This entry determines, by calculations with PBEsol in the unnamed code, the shear strain ε_xz that brings the shortest interatomic distance of Sc (hcp) to 3.138 Å within 0.002 Å. Only the settings 0, +0.29, +0.57, +0.86, +1.14, +1.43, +1.71 and +2 % may be used for the runs.

The first calculation, at 0 %, yields 3.177 Å. At the extreme setting used first, the value was too high. This leaves only the settings on one side to be tried. The run at +0.57 % gives 3.162 Å. A straight line through the last two runs reaches the target at about +1.48 %. The nearest available setting, +1.43 %, gives 3.139 Å. This falls within the tolerance of the target, so the search ends.